Among 14 crystals that contain sulfur, one with a minimum direct gap of 1.9 eV, within 0.1 eV, was sought. The minimum direct gap was calculated for one candidate at a time with VASP 6.6.1 at the PBE level. For each candidate, the mean nearest-neighbour distance was determined in earlier calculations. These values are listed in the following table.

```
candidate,structure,mean nearest-neighbour distance (Å)
SnPb4S5,R-3m,2.981
CsScSO,Pmm2,2.384
HfPt2SnS8,C2/m,2.443
MgZn5S6,P3m1,2.364
Pb4Te2SeS,Pmm2,3.087
SiGe2PbS5,Cm,2.365
PtTeS,F-43m,2.513
AlGaAu2S4,I-4,2.351
CdPb3Te3S,Pmm2,2.864
AlAgS2,P3m1,2.425
SnPS3,P2_1/c,2.186
Sc2BeP2S,P-6m2,2.316
Sn5Se2S3,Imm2,2.822
MgZnCd2Se2S2,Fmm2,2.474
```

In earlier results for crystals that contain sulfur, candidates with a larger mean nearest-neighbour distance mostly showed a smaller minimum direct gap. The search is directed accordingly. The search was started with CdPb3Te3S. Its minimum direct gap was found to be 0.9 eV. A result below the target was obtained, so CsScSO was selected, having a smaller mean nearest-neighbour distance of 2.384 Å. The calculation gave 1.3 eV. Since the last result was too low, a candidate with a smaller mean nearest-neighbour distance was taken. For SnPS3 (2.186 Å), 1.9 eV was obtained. The target of 1.9 eV is thus met within the tolerance, and the search is concluded after three runs.